### The Young's modulus as a selection criterion for crystals that contain cadmium

Target: a Young's modulus of 27.49 GPa, within 1.00 GPa, among 11 crystals that contain cadmium. Method: PET-OMAD-S in UPET, one candidate per run. Before the search starts, the volume per atom of the candidates is already available from earlier calculations. The values are collected here.

| candidate | structure | volume per atom (Å³) |
|---|---|---|
| CdSnSb2 | I-42d | 34.24 |
| MgZn8CdSe10 | Pm | 23.27 |
| MgCdSeS | Pc | 25.27 |
| HgCdSe2 | P-4m2 | 28.46 |
| Cd3Pd3Bi2 | Pm | 20.08 |
| CdHg3Te4 | P-43m | 34.55 |
| Mg3CdHgSe4S | Pm | 26.31 |
| CdPb2SeS2 | P-3m1 | 24.36 |
| CdCN2 | R-3m | 13.05 |
| Zn2CdS3 | P3m1 | 20.97 |
| Mg3CdSeS3 | R3m | 23.90 |

Earlier results for crystals that contain cadmium show that those with a larger volume per atom mostly have a lower Young's modulus. This guides the choice of the next candidate.

Candidate 1 is CdPb2SeS2, giving 60.79 GPa. Since the value is too high, the next crystal should have a larger volume per atom. The choice is CdHg3Te4, at 34.55 Å³, and it yields 26.91 GPa. The result matches the target of 27.49 GPa within the tolerance, and this crystal is the one sought. The search ends after two runs.